We want the thickness of a hydrogen-capped film with (10-10) faces at which SiGe (wurtzite) has an electron affinity of 3.666 eV, to within 0.008 eV. The runs below use PBE in VASP 6.6.1. Before these calculations, all structures had been relaxed with PBEsol. Keep in mind that the calculations are available at 6.8, 10.2, 13.6 and 16.9 Å and at no other settings.

A first calculation at 13.6 Å returns 3.633 eV. This falls short of the target, but the direction of change is not yet known. A run at 10.2 Å gives 3.589 eV. That moved away from the target. We switch to the other side and run at 16.9 Å, which gives 3.661 eV. This is acceptably close to the target of 3.666 eV, so the search is complete.